### Finding the biaxial strain in the (0001) plane at which TaNbC2 (R-3m) reaches a target density

At which biaxial strain in the (0001) plane does the density of TaNbC2 (R-3m) come to 11.472 g/cm³, within 0.010 g/cm³? This was determined from LDA calculations in VASP 6.6.1. Only the settings -1.5, -1, -0.5 and 0 % are accessible in the present set of runs.

A first calculation at 0 % results in 11.397 g/cm³.

At this stage the result was too low. It is known that stretching a crystal usually lowers its density, so -0.5 % was chosen next, giving 11.468 g/cm³.

Since this result is within the tolerance, no further runs were needed. In total, the search took two runs.